Calculations with r2SCAN in the unnamed code, made for one candidate at a time, are used to identify which of 11 crystals of space group P-6m2 has a volume per atom of 35.9 Å³, within 0.4 Å³.

The table below gives the mean atomic mass of each candidate, which is available in advance.

| candidate | mean atomic mass (u) |
|---|---|
| K2ZnCdBi2 | 112.32 |
| YSc2AlO6 | 30.18 |
| TaNb2N3 | 68.13 |
| ZnSiN2 | 30.37 |
| Ru5Mo | 100.22 |
| Nb2VCN2 | 46.13 |
| HfNbV2N4 | 53.66 |
| LaScIn2O6 | 50.95 |
| V2CN | 31.98 |
| LaLuO3 | 72.38 |
| Nb4VC2N3 | 48.86 |

Earlier results for crystals of space group P-6m2 show that those with a higher mean atomic mass mostly have a larger volume per atom, and this guides the choice. As a starting point, YSc2AlO6 is calculated, giving a volume per atom of 12.3 Å³. Too low a result leads to K2ZnCdBi2, a candidate with a higher mean atomic mass (112.32 u). The calculation gives 35.6 Å³. That crystal meets the target of 35.9 Å³, and the search stops here.